**Determination of the biaxial strain in the (001) plane that gives Cs2AgSbBr6 (Fm-3m) a prescribed mean nearest-neighbour distance**

For Cs2AgSbBr6 (Fm-3m), the biaxial strain in the (001) plane is sought at which the mean nearest-neighbour distance equals 2.98 Å, within 0.01 Å. Calculations with r2SCAN, carried out in VASP, provide the answer. Only the settings -3, -2, -1 and 0 % are accessible to calculation.

The first run, at -3 %, gives 2.96 Å.

At this stage the result is too low. It is known that stretching a crystal usually moves its atoms apart, and the search therefore moves to -2 %, where the value is 2.98 Å.

This result agrees with the target of 2.98 Å within the tolerance, and the search ends after two runs.